Adjustment of the maximum atomic spin moment of V2Se3S (P3m1) through the biaxial strain in the (0001) plane

Runs at different values of the biaxial strain in the (0001) plane were performed with PBE in FLEUR in order to bring the maximum atomic spin moment of V2Se3S (P3m1) to 0.818 μB, within 0.004 μB. All calculations were performed on structures previously relaxed with PBE+D3(BJ). The settings accessible to the calculations are restricted to -2, -1, 0, +1 and +2 %.

At 0 %, a value of 0.782 μB is obtained.
A second run is required because the first value lies below the target and a single point does not indicate the direction. At +1 %, 0.810 μB is obtained.
The change moved the result towards the target without reaching it, so the setting is advanced further to +2 %. This gives 0.829 μB.
The results for +1 % and +2 %, two adjacent settings, lie on either side of 0.818 μB, and both lie outside the tolerance. +1 % gives the closest value, 0.810 μB. A linear estimate between the two results places the target at about +1.4 %.